## Finding the share of Se replaced by Te that gives Zn4Se3S (P-43m) a chosen formation energy

Which share of Se replaced by Te gives Zn4Se3S (P-43m) a formation energy of -0.527 eV/atom? A result within 0.010 eV/atom counts as a hit. Runs are made with PBEsol in VASP 6.6.1. The runs are limited to 0, 33.3, 66.7 and 100 %.

The first setting tried is 0 %. It yields -0.696 eV/atom. The first run used the setting at one end of the range, and its result was too low. Only settings on one side of it are left. The next run uses 66.7 %. It gives -0.527 eV/atom. The tolerance is met. The search took two runs in total.